The task is to find, among 10 sheets that contain tungsten, one whose ionisation energy is 5.8 eV within 0.1 eV. Calculations use PBEsol in VASP, one crystal at a time. The table lists the mean nearest-neighbour distance of every candidate, taken from earlier calculations.

```
candidate,mean nearest-neighbour distance (Å)
W2MoSe2S4,2.422
W3MoO8,2.032
WMo2Te2S4,2.455
WMo2Se6,2.518
WSe2,2.525
W2MoO6,2.029
WSeS,2.443
W2MoTe2Se2S2,2.488
W3Te2S4,2.469
WMo3S8,2.392
```

Earlier results show a pattern for sheets that contain tungsten. Those with a larger mean nearest-neighbour distance mostly have a lower ionisation energy, which guides the next pick.

The first candidate is WSeS. Its ionisation energy comes out at 5.4 eV. Too low. Next comes WMo3S8, with a smaller mean nearest-neighbour distance of 2.392 Å, giving 5.9 eV. With this result the search is complete: this crystal meets 5.8 eV.